Using PET-OMat-S+D3(BJ) in UPET, I searched for the biaxial strain in the (001) plane that brings the maximum zone-centre phonon frequency without LO shift of YNiBi (half-Heusler) to 188.3 cm⁻¹, within 0.9 cm⁻¹. The available settings are -2, -1, 0, +1 and +2 %. No runs are possible between or beyond these values.

The search began at +1 %, with a result of 184.5 cm⁻¹.
The value is too low, and one run alone does not show the direction. A second run at −1 % gave 194.3 cm⁻¹.
Following a straight line through the last two runs leads to about +0.2 %. The nearest available setting, 0 %, gave 188.5 cm⁻¹.
Since this lies within the tolerance, no further runs were needed. The search took three runs in total.